Worked exercise: from a list of 16 crystals that contain lead, identify one with a Fermi velocity of 10.586 ×10⁵ m/s, give or take 0.300 ×10⁵ m/s. The calculations use PBEsol in GPAW and are done one by one. Before these calculations were made, each structure was relaxed using PBE. The mean atomic mass of each candidate is already known and is given in the table below.

| candidate | structure | mean atomic mass (u) |
|---|---|---|
| GaPb | I-4m2 | 138.46 |
| TiPbN2 | R-3m | 70.77 |
| ZnPbS2 | P4/mmm | 84.17 |
| GeSnPb2 | P3m1 | 151.44 |
| SiGe2Pb | R3m | 95.14 |
| PbBi | P4/mmm | 208.09 |
| Mn2PbSb | P-6m2 | 109.71 |
| AgPb | CsCl type | 157.53 |
| PdPtPbSb | P3m1 | 157.62 |
| TiPbAsN | P3m1 | 86.00 |
| CoAg2Pb | Heusler | 120.47 |
| GeSn2Pb | P3m1 | 129.31 |
| FeCoAgPb | F-43m | 107.46 |
| MgPb3 | P-6m2 | 161.48 |
| GePb | zinc blende | 139.91 |
| SiPb | I-4m2 | 117.64 |

In earlier results for crystals that contain lead, those with a higher mean atomic mass have mostly had a higher Fermi velocity, so we choose candidates with this in mind.

Take GaPb first. Its calculated Fermi velocity is 10.171 ×10⁵ m/s.

The target has not been reached, and so the next choice is GePb, with a higher mean atomic mass (139.91 u). This gives 7.929 ×10⁵ m/s.

The result for GePb moved away from the target, against the rule of thumb, so the mean atomic mass is not all that counts. The search goes on. To bring the value up, we move to PdPtPbSb, whose mean atomic mass of 157.62 u is higher. Its result is 7.293 ×10⁵ m/s.

With PdPtPbSb the value has moved the wrong way, which shows that the mean atomic mass is not the only factor. We carry on with the search. To bring the value up, we move to PbBi, whose mean atomic mass of 208.09 u is higher. Its result is 11.198 ×10⁵ m/s.

Since the value is too high, we choose MgPb3, with a lower mean atomic mass of 161.48 u, and obtain 10.696 ×10⁵ m/s.

That matches the target of 10.586 ×10⁵ m/s, so this crystal is the one sought.